For WSiSn2O8 (R3m), the lattice parameter c depends on pressure. The aim is a value of 32.3345 Å, within 0.0080 Å. The calculations are done with PBEsol in VASP. The settings at which a calculation may be performed are restricted to 0, 0.5, 1 and 2 GPa.

The first result is 32.3757 Å. It comes from the run at 0 GPa. So far the result was too high. It is known that pressure usually shortens the lattice parameters. That pointed to 0.5 GPa as the next setting. The run gave 32.3323 Å. The target is met within the tolerance. That ends the search after two runs. Between the runs, the value 32.3345 Å is reached at roughly 0.475 GPa. This comes from interpolation.